### As (Pm-3m): volume per atom required for a given pressure

Calculations with revPBE in VASP are used to find the volume per atom at which the pressure of As (Pm-3m) equals 7.1 GPa to within 0.9 GPa. The available settings are limited to 19.092, 20.752, 21.582, 22.412, 23.243 and 27.605 Å³, and no runs are possible in between.

Starting at 27.605 Å³, the result is −11.5 GPa. Status: the value is too low. It is known that a smaller volume means a higher pressure. Setting 21.582 Å³ lies on the side this indicates, and its result is −2.9 GPa. The change was in the right direction but too small, so 19.092 Å³ is run next and gives 7.4 GPa. The search ends here, since the result is close enough to the target. Total: three runs.